Among 13 films with (11-20) faces that contain sulfur, one is sought whose ionisation energy lies within 0.060 eV of 6.031 eV. The ionisation energy is obtained candidate by candidate from PBE calculations in the unnamed plane-wave code.

The following table gives, for each candidate, the band gap as found in earlier calculations.

| candidate | crystal structure | film | band gap (eV) |
|---|---|---|---|
| CdHgS2(11-20) | P3m1 | 8.4 Å | 1.34 |
| Mg2Zn8Se5S5(11-20) | – | 8 Å, Se at the surface | 2.44 |
| KBiS2(11-20) | R-3m | 10.4 Å | 1.24 |
| MgZnSeS(11-20) | P3m1 | 8.1 Å | 2.59 |
| Zn2Hg2TeSe2S(11-20) | R3m | 6.4 Å | 1.14 |
| Sn4PbTe2S3(11-20) | R3m | 8.6 Å | 0.96 |
| Zn3CdSe2S2(11-20) | P3m1 | 10.0 Å | 1.71 |
| ZnHg4S5(11-20) | R3m | 4.2 Å | 1.41 |
| Al2CS(11-20) | R3m | 6.9 Å | 1.13 |
| Cd2Hg2SeS3(11-20) | P3m1 | 6.4 Å | 1.57 |
| MgZn4S5(11-20) | R3m | 7.8 Å | 2.64 |
| Zn2SeS(11-20) | – | 8 Å, S at the surface | 2.15 |
| Pb4SeS3(11-20) | R-3m | 4.3 Å | 1.73 |

In earlier results for films with (11-20) faces that contain sulfur, those with a larger band gap have mostly shown a higher ionisation energy. The search makes use of this.

1. Sn4PbTe2S3(11-20) is taken first. Its ionisation energy is 4.546 eV.
2. The value lies below the target, so Mg2Zn8Se5S5(11-20), whose band gap of 2.44 eV is larger, is calculated next, giving 5.990 eV.

That result is within the tolerance, and this crystal is therefore the one sought.